Here is how I searched the 14 crystals that contain vanadium for one with a density of 4.0 g/cm³, to within 0.3 g/cm³. Each density was calculated separately with MACE-MPA-0 in MACE 0.3.16.

Below is a table of the candidates with their mean atomic mass, known in advance.

```
candidate     structure  mean atomic mass (u)
Nb2V2CN3           Imm2                    43
TaVS4              Cmmm                    60
V3Fe3Sn2          P-6m2                    70
VCo3Ni2SiGe2         Pm                    58
VF2              rutile                    30
Ta2V3CN4           P3m1                    58
VCo4W3P4             Pm                    80
VMnB8              P2/m                    19
HfTiV2O8             Cm                    38
Ba2VAsN4           P4mm                    57
TiVGe             P-62m                    57
VMoN2              Pmm2                    44
Nb2VRe             P2/m                   106
Ta2V2CN3           C2/m                    65
```

Among crystals that contain vanadium, a higher mean atomic mass has mostly gone with a higher density in earlier results, which helped decide which candidate to try.

I started with Nb2VRe, whose density came out at 10.9 g/cm³. Since the result was above the target, I moved to VMoN2, with a lower mean atomic mass of 44 u, and got 7.7 g/cm³. That is too high, so next I took a crystal with a lower mean atomic mass: VMnB8, whose mean atomic mass is 19 u. It gave 4.2 g/cm³. This is therefore the crystal the search was meant to find, reached after three runs.